**Finding the pressure that gives BaSe (rock salt) a chosen band gap**

For BaSe (rock salt), we search for the pressure that brings the band gap to 3.017 eV, allowing a deviation of 0.020 eV. All runs use B3PW91 in PySCF. These calculations start from structures that had already been relaxed with PBEsol. Only the following settings are available for runs: 0, 2, 4 and 8 GPa.

At 2 GPa, the starting point, the result is 3.126 eV. Too high, but a single point says nothing about the slope. We therefore run at 8 GPa, which gives 2.827 eV. Drawing a straight line through the last two results, we expect the target near 4.2 GPa. We run at 4 GPa, the closest setting available, and obtain 3.021 eV. Since this is within the tolerance, the search is finished after three runs.